The question is which of 10 crystals of space group Cm has a formation energy of −0.431 eV/atom, within 0.080 eV/atom. It is answered by calculating the formation energy of the candidates one by one, with PBEsol in VASP. Each candidate has a known mean atomic mass, and these values are listed in the following table.

```json
[
  {"candidate": "Ni2PdPt2", "mean atomic mass (u)": 122.79},
  {"candidate": "Ga5InSb3P3", "mean atomic mass (u)": 76.80},
  {"candidate": "Ga2In5Ag3Au2", "mean atomic mass (u)": 119.26},
  {"candidate": "TaVSb2O10", "mean atomic mass (u)": 45.39},
  {"candidate": "Mg3CuO4", "mean atomic mass (u)": 25.06},
  {"candidate": "GaSb11", "mean atomic mass (u)": 117.42},
  {"candidate": "HfTa5Si3C3", "mean atomic mass (u)": 100.29},
  {"candidate": "Zn5Cd5Te8S2", "mean atomic mass (u)": 98.69},
  {"candidate": "ZrNb3C2", "mean atomic mass (u)": 65.66},
  {"candidate": "Ga2In4As3N3", "mean atomic mass (u)": 72.13}
]
```

Among crystals of space group Cm, a higher mean atomic mass has mostly been found together with a higher formation energy in earlier results. The search is guided by this rule.

The first candidate is Ni2PdPt2, for which a formation energy of −0.031 eV/atom is obtained. This result is too high, so a crystal with a lower mean atomic mass is chosen next: Zn5Cd5Te8S2, whose mean atomic mass is 98.69 u. It gives −0.398 eV/atom. The crystal that was sought has thus been found.